**Searching crystals of four elements for a target effective electron mass**

Target: an effective electron mass of 0.10 mₑ, within 0.02 mₑ. Candidates: 13 crystals of four elements. Method: LAK in VASP 6.6.1, one crystal per run. The structures used here were first relaxed with PBEsol. The tabulated values were then calculated on those fixed structures.

The band gaps of the candidates, known from earlier calculations, are as follows:

```
candidate           band gap (eV)
AlGaSbAs (Pm)               0.424
Sr2TiPbO6 (P4mm)            1.376
Ba2ZrHfO6 (P4/mmm)          4.009
Al2In5As6P (Imm2)           1.240
GaIn4As3P2 (Imm2)           1.050
ScAl4GaN6 (Cm)              4.419
LiAgCO3 (Cc)                2.695
Cd5HgSeS5 (P3m1)            1.173
ZrHf2SnO8 (Immm)            3.515
Sr2ZrHfO6 (P4/mmm)          4.224
HfSi4GeN8 (P1)              3.329
Mg3TeSeS (Imm2)             2.855
ScAlBi2O6 (R3)              3.608
```

In earlier results for crystals of four elements, candidates with a larger band gap mostly showed a larger effective electron mass. That trend guides the selection here.

1. The calculation for Ba2ZrHfO6, our first candidate, returns 0.54 mₑ.
2. To bring the value down toward the target, we try a smaller band gap. Sr2TiPbO6, at 1.376 eV, gives 0.36 mₑ.
3. Too high. We move to a crystal with a smaller band gap, namely AlGaSbAs (0.424 eV), which gives 0.10 mₑ.

That result is within the tolerance, so this crystal is the one sought.